To find the biaxial strain in the (0001) plane that gives TiCd2GeO6 (R3) a volume per atom of 12.209 Å³ within 0.030 Å³, I ran PBE calculations in VASP. The available settings for runs are -2, -1, 0, +1 and +2 %, and no others.

Run one, at 0 %: 12.080 Å³. The value so far is too low. Since stretching a crystal usually gives it more volume, the next run was +1 %, which gave 12.214 Å³. This lies within the tolerance of the target, which ends the search. Exactly 12.209 Å³ would correspond to about +0.96 %, by interpolation between the runs.